The question is at which biaxial strain in the (001) plane the in-plane stress of LiAl (Fd-3m) comes to -0.53 GPa, within 0.10 GPa. It was answered by calculations with PBEsol using GPAW 26.7.0. Only the values -1.5, -0.75, +0.75 and +1.5 % can be sampled in the calculations.

At -1.5 %, the first calculation yielded -1.16 GPa. Because more stretching needs more tensile stress, a value that is too low indicates on which side the next setting should lie. Accordingly, -0.75 % was tried, with a result of -0.52 GPa. This lies within the tolerance, and the search was ended after two runs. Between the runs, exactly -0.53 GPa is reached by interpolation at about -0.762 %.